### Biaxial strain in the (110) plane as a route to a target minimum direct gap in CsBr (CsCl type)

The aim is to find the biaxial strain in the (110) plane at which CsBr (CsCl type) has a minimum direct gap of 6.937 eV, within 0.005 eV. Each run is a G0W0@PBE calculation in VASP. The structures come from an earlier relaxation with PBEsol. The available settings are -2.4, -1.2, 0, +1.2 and +2.4 %, and no others can be run.

The search starts at +2.4 %. The result is 6.769 eV. An end setting was tried first, and the value it gave lies below the target. The remaining candidates are therefore all on one side. +1.2 % is next and yields 6.841 eV.

Drawing a straight line through the last two results puts the target near -0.4 %. The next run is at 0 %, the nearest setting available, and gives 6.914 eV. That step went the right way, though not far enough. A run at -1.2 %, further in the same direction, gives 6.938 eV. This is within tolerance: 6.938 eV at -1.2 %. The search stops here, after four runs.